### Band gap of ZrHfO4 (P-4m2) as a function of biaxial strain in the (001) plane

ZrHfO4 (P-4m2): vary biaxial strain in the (001) plane until the band gap is 4.34 eV (tolerance 0.01 eV). Calculated with PBE using FLEUR MaX-R8.1. Runs are available only at -1.5, -1, -0.5 and 0 %.

Start at 0 %. Result: 4.27 eV.

Result of the first run is below the target. That run already sat at the limit of the range, so the search can only move one way. -0.5 % gives 4.30 eV.

From a linear fit to the last two runs, target near -1.17 %. Closest setting -1 % gives 4.34 eV.

That meets the tolerance. No further runs needed.